Our task is to find the biaxial strain in the (100) plane at which Sc5InN6 (Cmmm) has a density of 4.905 g/cm³, within 0.010 g/cm³. Calculations with PBE, run in VASP, will answer it. Only the settings -1, 0, +1 and +2 % are open to calculation, and no values in between can be tried.

We begin at 0 % and obtain 4.968 g/cm³. So far the value is too high. Physics gives a clear hint here: stretching a crystal usually lowers its density. Following that hint, we move to +2 % and obtain 4.835 g/cm³. By a straight-line estimate from the two latest runs, we need about +0.9 %. The closest setting is +1 %, which gives 4.901 g/cm³. The run at +1 %, with 4.901 g/cm³, meets the target, and we stop after three runs.

The table below lists all runs described above, in the order in which they were carried out.

| strain (%) | density (g/cm³) |
|---|---|
| 0 | 4.968 |
| 2 | 4.835 |
| 1 | 4.901 |